### Finding the pressure that gives TiSi (Pnma) a chosen density

Let us ask at what pressure the density of TiSi (Pnma) equals 4.7 g/cm³, allowing a tolerance of 0.1 g/cm³. The answer comes from calculations with SevenNet-0, made in SevenNet. We are restricted to the settings 0, 5, 10 and 20 GPa, since these are the only ones for which calculations can be run.

The first run, at 0 GPa, gives 4.2 g/cm³.

It helps here to recall that pressure raises the density. The value obtained so far is too low, so the next run uses 5 GPa, on the side this indicates, and yields 4.4 g/cm³.

A straight line through the last two runs reaches the target at about 12.5 GPa. The nearest setting available is 10 GPa, which gives 4.5 g/cm³.

By a linear estimate from the two latest runs the target lies at about 20.0 GPa, so the next run is made at 20 GPa, the nearest setting available. It gives 4.7 g/cm³.

With this result inside the tolerance, the search is complete. It took four runs.

For reference, the runs are gathered below in the sequence in which they were performed.

```
pressure (GPa)	density (g/cm³)
0	4.2
5	4.4
10	4.5
20	4.7
```